**Finding the thickness of a film with (100) faces that gives Hf3Ge2 (P4/mbm) the wanted density of states near the Fermi level**

Using rev-vdW-DF2 in CP2K 2026.2, we look for the thickness of a film with (100) faces at which the density of states near the Fermi level of Hf3Ge2 (P4/mbm) equals 1.1 states/eV per atom to within 0.1 states/eV per atom. Each crystal structure was first relaxed with PBEsol, and the calculations started from these geometries. Keep in mind that calculations are available only at 3.5, 7.1, 10.6 and 14.2 Å, so the answer has to be one of these settings.

We start at 3.5 Å and obtain 1.4 states/eV per atom.

Result of the first run, at an extreme setting: too high. Settings on one side are therefore excluded, and 7.1 Å is run next. It gives 1.1 states/eV per atom.

This meets the target of 1.1 states/eV per atom within the tolerance, so no further runs are needed.